To establish the biaxial strain in the (001) plane that gives Mn2AsP (Pmc2_1) a volume per atom of 13.037 Å³ (tolerance 0.020 Å³), a series of SevenNet-0 calculations was performed with SevenNet. Runs are available at -1.5, -0.75, 0, +0.75 and +1.5 % and at no other settings.

We began at +0.75 %, which yielded 13.130 Å³. The next setting, −0.75 %, was selected on physical grounds: the value so far was too high, and stretching a crystal usually gives it more volume. This run gave 12.921 Å³.

A straight line through the last two points reaches the target at about +0.08 %. The nearest available setting is 0 %, which gave 13.023 Å³. The result is within the tolerance, and no further runs were needed. In total the search took three runs.